## Selecting one of the point defects in crystals that contain zinc by maximum gap near the Fermi level

This section searches 10 point defects in crystals that contain zinc for one with a maximum gap near the Fermi level of 0.58 eV within 0.06 eV. Each candidate's maximum gap near the Fermi level is calculated in turn with PW91, using SIESTA 5.4.2.

The change in volume per atom of each candidate is known from earlier calculations and is listed below.

| candidate | crystal structure | defect | change in volume (%) |
|---|---|---|---|
| Zn2SiO4 | I-42d | In-doped, cell of 28 atoms | 5.335 |
| ZnS | Imm2 | 6.25% P, +0.75% biaxial strain in the (110) plane | 0.137 |
| CdZnS2 | P3m1 | Mg-doped, cell of 36 atoms | 0.962 |
| Zn8SeS7 | Pm | 12.5% Al | 2.118 |
| ZnPbO2 | P4/nmm | 12.5% Al, +2% biaxial strain in the (001) plane | -0.088 |
| Li2ZnCdP2 | R3m | 14.3% Bi | 2.534 |
| RbZnF3 | cubic perovskite | Al-doped, cell of 40 atoms | 1.622 |
| Zn2HgS3 | P6_3mc | Al-doped, cell of 36 atoms | -0.522 |
| MgZn2Cd3S6 | P3m1 | Ag-doped, cell of 36 atoms | -0.530 |
| Zn2SeS | Pmn2_1 | 12.5% As | 0.965 |

Among point defects in crystals that contain zinc, a larger change in volume per atom has mostly gone with a larger maximum gap near the Fermi level in earlier results. This trend is used to choose which candidate to try. First to be calculated is ZnS with 6.25% P, with a maximum gap near the Fermi level of 2.05 eV. This is too high, so a crystal with a smaller change in volume per atom comes next: Al-doped Zn2HgS3, whose change in volume per atom is -0.522 %. It gives 0.59 eV. That matches the target of 0.58 eV to within tolerance, so this crystal is the one sought, found after two runs.